At which biaxial strain in the (001) plane does the Fermi velocity of GeSn2C (P-4m2) reach 3.982 ×10⁵ m/s, within 0.030 ×10⁵ m/s? This is answered here by calculations with PBE in GPAW. For reference, the available settings are -2, -1, 0, +1 and +2 %, and no others.

We begin at 0 %, which gives 3.804 ×10⁵ m/s. That lies too low. To see how the value responds, a second run follows at -1 %, giving 3.842 ×10⁵ m/s. Continuing in the same direction, the next run is at -2 %, with a result of 3.997 ×10⁵ m/s. This falls within the tolerance, so the search is complete. The exact target of 3.982 ×10⁵ m/s would lie at about -1.90 %, by interpolation between the runs.